A crystal with a chosen density among crystals of space group Fm-3m that contain chlorine

Task: among 10 crystals of space group Fm-3m that contain chlorine, find one with a density of 4.194 g/cm³, within 0.050 g/cm³. Method: PBEsol. Program: GPAW. One candidate per run.

The mean atomic mass is already known for each candidate:

| candidate | mean atomic mass (u) |
|---|---|
| Na6S2ClO8F | 21 |
| Rb2ScTlCl6 | 63 |
| Cs2GaCuCl6 | 61 |
| K2CuSbCl6 | 48 |
| CsTlCl3 | 89 |
| Rb2HfCl6 | 62 |
| Cs2InAgCl6 | 70 |
| K2ReCl6 | 53 |
| LuYCl6 | 60 |
| K2AuSbCl6 | 61 |

The choice uses a trend seen before in crystals of space group Fm-3m that contain chlorine. Crystals of this kind with a higher mean atomic mass mostly have a higher density. The first candidate, Rb2HfCl6, gives 3.654 g/cm³. Too low. So the next candidate has a higher mean atomic mass. This is Cs2InAgCl6, at 70 u. Result: 4.172 g/cm³. The result is within the tolerance. This crystal is the answer. The search took two runs.